Protocol: setting the lattice parameter a of TaB2 (P6/mmm) through the share of Ta replaced by W

The aim of this experiment is to find the share of Ta replaced by W at which TaB2 (P6/mmm) has a lattice parameter a of 3.030 Å, with a tolerance of 0.003 Å. The runs use MACE-MPA-0 in MACE. Within this protocol, a run can be made at each of 0, 33.3, 66.7 and 100 %, and at no setting outside this list.

At 33.3 %, the starting point, the calculation gives 3.052 Å.

A second run at 100 % is needed, as the value is too high and one point alone cannot show which way to go. It yields 3.028 Å. The deviation from the target is now within the tolerance. The search therefore ends after two runs.